The question is at which biaxial strain in the (110) plane the maximum atomic spin moment of TiCo3 (Cu3Au type) equals 1.080 μB, to within 0.020 μB. It is answered by PBEsol calculations carried out in SIESTA. Runs are available only at the following settings: -3, 0, +1.5 and +3 %.

The first run is made at 0 % and gives 0.995 μB.

Result too low. To establish the direction, the next run is at +3 %: 1.111 μB.

Assuming a linear dependence between the last two runs gives +2.2 %. The closest setting available, +1.5 %, yields 1.068 μB.

The tolerance is met. No further runs are made.